Target volume per atom of LiF (wurtzite) and the corresponding biaxial strain in the (0001) plane

A volume per atom of 9.942 Å³, within 0.020 Å³, was sought for LiF (wurtzite) by varying the biaxial strain in the (0001) plane. All runs were performed with PBEsol in Quantum ESPRESSO. Only the values -2, -1, 0, +1 and +2 % can be sampled in the calculations.

A first run was made at −1 % and gave 9.896 Å³.

Because stretching a crystal usually gives it more volume, a value that is too low indicates on which side the next setting should lie. Accordingly, 0 % was tried, with a result of 9.978 Å³. The search ended without a suitable setting. The target of 9.942 Å³ lies between the results for the neighbouring settings −1 % and 0 %, but neither is within the tolerance. The closer of the two is 0 %, with 9.978 Å³, and a straight line between the two results reaches the target at about −0.4 %.